The aim was to identify the biaxial strain in the (001) plane at which Ni3Sn2Sb2 (C2/m) has a density of 8.35 g/cm³, within 0.01 g/cm³. To this end, PET-OMat-S calculations were carried out with UPET 0.3.1. No runs are possible at settings other than -1, 0, +1 and +2 %.

A value of 8.44 g/cm³ resulted from the initial run at 0 %. The value obtained so far was too high. Since stretching a crystal usually lowers its density, the search moved to +2 %, which gave 8.28 g/cm³. From a straight line through the two most recent points, the target is expected at about +1.1 %. The run at +1 %, the nearest available setting, yielded 8.36 g/cm³. This result agrees with the target within the tolerance, so that no further runs were required.